The electron affinity was to come to 2.006 eV, within 0.100 eV, for one of 13 films with (101) faces. The candidates were calculated singly with HSE06@PBE in GPAW. These calculations used structures relaxed previously with PBEsol. For each candidate the band gap was known from earlier calculations, as listed in the following table.

| candidate | crystal structure | film | band gap (eV) |
|---|---|---|---|
| HfO2(101) | – | 9 Å, O at the surface | 6.20 |
| ZnGa2S3O(101) | – | 9 Å, O at the surface | 3.75 |
| ZrSiO4(101) | I4_1/a | 12.9 Å | 5.64 |
| ZnGa2TeS3(101) | – | 9 Å, Te at the surface | 2.41 |
| BeO(101) | P4_2/mnm | 11.6 Å | 7.25 |
| HfGeO4(101) | I4_1/a | 8.8 Å | 5.12 |
| PtS(101) | – | 9 Å, S at the surface | 1.22 |
| ZnGa2S4(101) | – | 9 Å, S at the surface | 3.22 |
| Hf3Se2O4(101) | – | 9 Å, Se at the surface | 2.44 |
| Pt3SeS2(101) | – | 9 Å, Se at the surface | 0.94 |
| Zr5S2O8(101) | – | 15 Å, S at the surface | 3.54 |
| InTlSe2(101) | I4/mcm | 5.2 Å | 2.11 |
| ZrO2(101) | P4_2/nmc | 11.8 Å | 5.73 |

Among films with (101) faces, earlier results had shown that the electron affinity was mostly smaller where the band gap was larger. The candidates were picked with this in mind.

1. ZnGa2TeS3(101) came first and gave an electron affinity of 3.575 eV.
2. Since the value exceeded the target, HfGeO4(101), with its larger band gap of 5.12 eV, was taken next, giving 2.411 eV.
3. A straight line through the last two results put the target at a band gap of about 6.06 eV. Of the candidates left, HfO2(101) came nearest, at 6.20 eV, and gave 1.758 eV.
4. From the last two results, a linear estimate placed the target near a band gap of 5.79 eV. The candidate closest to this, ZrO2(101) with 5.73 eV, gave 2.267 eV.

No untried candidate was found with a band gap between 5.73 eV and 6.20 eV, the range in which the results and the search rule placed the wanted crystal. The nearest value recorded was 1.758 eV, for HfO2(101). The search was closed at that point.